Calculations with PBEsol in VASP were run for WSi2 (I4/mmm) to find the strain along [100] under uniaxial stress giving a minimum optical phonon frequency of 266.57 cm⁻¹, within 0.50 cm⁻¹. Only the settings -3, -2, -1 and 0 % were accessible to the calculations.

The first run, at −2 %, gave 269.86 cm⁻¹. Because the value was too high and one run could not tell the direction, the next run was placed at −3 %. It gave 273.41 cm⁻¹. A straight line through the last two runs reached the target at about −1.1 %. The nearest available setting was −1 %, which gave 266.28 cm⁻¹. That result was close enough to 266.57 cm⁻¹, so the search stopped after three runs.